# Finding the pressure that gives ScAlTe2H2 (Pmm2) the wanted lattice parameter c

We look for the pressure that gives ScAlTe2H2 (Pmm2) a lattice parameter c of 6.47 Å, within 0.05 Å. Each run is a PBEsol calculation in GPAW 26.7.0. Pick the setting from this list: 0, 4, 8, 12 and 16 GPa. Other values cannot be run.

At 0 GPa, the first run gives 7.52 Å. The current value is too high. Because pressure usually shortens the lattice parameters, the next setting is 8 GPa. This run gives 6.73 Å. A linear estimate from the last two runs gives about 10.6 GPa. The nearest setting available is 12 GPa. There we get 6.58 Å. From the last two runs, a straight line points to about 14.9 GPa. We use 16 GPa, the nearest available setting. The result is 6.45 Å. This lies within the tolerance. The search took four runs.